Using PBEsol in GPAW, we go through 10 crystals of space group P3m1 one by one, looking for an elastic constant C11 of 134 GPa within 10 GPa.

Below is the mean nearest-neighbour distance of each candidate, as found in earlier calculations.

```
candidate   mean nearest-neighbour distance (Å)
Al2GaInSb4                                 2.68
GaInSb2                                    2.69
WSiC2                                      1.93
Zn2BeSeS2                                  2.23
MgZnHgTe3                                  2.72
Zn3Cd3Se5S                                 2.49
CaMgTe2                                    2.84
CaZnSe2                                    2.53
HfMo2SiC4                                  2.00
Ge7C                                       2.29
```

For crystals of space group P3m1, earlier calculations suggest that the mean nearest-neighbour distance and the elastic constant C11 tend to move in opposite directions: a larger mean nearest-neighbour distance mostly means a lower elastic constant C11. That guides which candidate to try.

The first candidate is MgZnHgTe3, and its elastic constant C11 comes out as 65 GPa. Too low a value calls for a smaller mean nearest-neighbour distance. The candidate CaZnSe2, with 2.53 Å, is calculated next and gives 55 GPa. The result for CaZnSe2 moved away from the target, against the rule of thumb, so the mean nearest-neighbour distance is clearly not all that counts. We carry on with the search. Since the result is below the target, we pick Ge7C with its smaller mean nearest-neighbour distance of 2.29 Å. That gives 139 GPa. This is the crystal we were looking for, so the search stops here.